# Selection of films that contain tin by ionisation energy

The aim was to find which of 10 films that contain tin had an ionisation energy of 4.6 eV, within 0.1 eV. The ionisation energy was calculated for one candidate at a time with WC in SIESTA 5.4.2.

For each candidate, the mean nearest-neighbour distance from earlier calculations is given here.

| candidate | crystal structure | film | mean nearest-neighbour distance (Å) |
|---|---|---|---|
| SnSiO4(010) | – | 10 Å, O at the surface | 1.861 |
| MgSnN2(11-20) | P-6m2 | 7.5 Å | 2.126 |
| Ge4SnTe4S(11-20) | R3m | 6.3 Å | 2.664 |
| Ba2SnO4(001) | I4/mmm | 6.7 Å | 2.294 |
| Cu2SnTe3(010) | Imm2 | 6.4 Å | 2.574 |
| SnO2(001) | rutile | 4.8 Å | 2.004 |
| GeSnTe2(110) | P4/mmm | 6.1 Å | 2.826 |
| Sn2SbCl(11-20) | R-3m | 4.5 Å | 2.812 |
| SnPbSeS(11-20) | R3m | 6.3 Å | 2.680 |
| SnS2(110) | I-42d | 9.7 Å | 2.385 |

Earlier results for films that contain tin showed that those with a larger mean nearest-neighbour distance mostly had a lower ionisation energy. This guided the choice of candidates.

1. SnSiO4(010) was taken as the first candidate. Its ionisation energy was 7.1 eV.
2. The value exceeded the target, so the search moved to a larger mean nearest-neighbour distance, taking Cu2SnTe3(010) (2.574 Å). It gave 4.6 eV.

This was the crystal that had been looked for, and the search ended after two runs.